Which of 13 crystals of three elements has a density of 7.38 g/cm³, within 0.30 g/cm³? The search answers this by calculating one candidate at a time with PBE in Quantum ESPRESSO. The mean atomic mass is known for all candidates. The table lists it.

| candidate | structure | mean atomic mass (u) |
|---|---|---|
| Mn2AlP2 | Cmmm | 39.76 |
| NaBeAs | half-Heusler | 35.64 |
| HfZnSb | half-Heusler | 121.88 |
| Hf3CrN4 | Pm-3m | 80.44 |
| Pt8Si5Ge3 | Pm | 119.93 |
| BaZrS3 | Pnma | 64.95 |
| Ga4SbP3 | Amm2 | 61.70 |
| CoCuO2 | P4/mmm | 38.62 |
| SrHgN | P4_2/mmc | 100.74 |
| Al2CdSe4 | spinel | 68.89 |
| Ta6Si2B | P-62m | 128.08 |
| GaSbN2 | R3m | 54.87 |
| NbFeSb | half-Heusler | 90.17 |

Among crystals of three elements, a higher mean atomic mass mostly goes with a higher density. The search uses this to pick candidates.

The search starts with BaZrS3. The result is 4.27 g/cm³.

The value is below the target. The next candidate should have a higher mean atomic mass. SrHgN has 100.74 u, and it gives 7.48 g/cm³.

This value is close enough to the target. No further crystal is checked.